# Finding the biaxial strain in the (11-20) plane that gives AlN (wurtzite) the wanted band gap

At which biaxial strain in the (11-20) plane does the band gap of AlN (wurtzite) reach 4.16 eV, within 0.01 eV? We answer this with PBE calculations in Elk 10.4.9. We can run the calculations only at -4.5, -3, -1.5 and 0 %.

Our first run uses 0 % and returns 4.05 eV. We begin at the edge of the range and get a value that is too low. This leaves one direction open, so we continue with −1.5 % and obtain 4.16 eV. That is within the tolerance, so no further runs are needed.